Target: density of TiNbO4 (P-4m2) at 5.551 g/cm³ ± 0.009 g/cm³. Variable: pressure. Method r2SCAN, program unnamed. Runs are available only at 0, 1.5, 3 and 6 GPa.

The first calculation, at 0 GPa, gives 5.506 g/cm³. 3 GPa was chosen next because pressure raises the density and the value so far is too low. It gives 5.603 g/cm³. Estimate by straight line: 1.4 GPa. Next run at 1.5 GPa: 5.555 g/cm³. That meets the tolerance. No further runs needed.